### Sr2Sb2S3O2 (C2/m): adjusting biaxial strain in the (001) plane to reach a set maximum zone-centre phonon frequency without LO shift

Task: find the biaxial strain in the (001) plane at which the maximum zone-centre phonon frequency without LO shift of Sr2Sb2S3O2 (C2/m) reaches 628.77 cm⁻¹, within 0.70 cm⁻¹. Calculations with PBEsol in the unnamed plane-wave code answer this. At -2.4, -1.2, 0, +1.2 and +2.4 % a run is possible, and at no other setting.

Run one: 0 %, giving 621.67 cm⁻¹.
Below target. A second run at -2.4 % is needed to see the direction, and it gives 629.04 cm⁻¹.
Close enough to 628.77 cm⁻¹. The search stops after two runs.
Interpolation between the runs puts exactly 628.77 cm⁻¹ at roughly -2.31 %.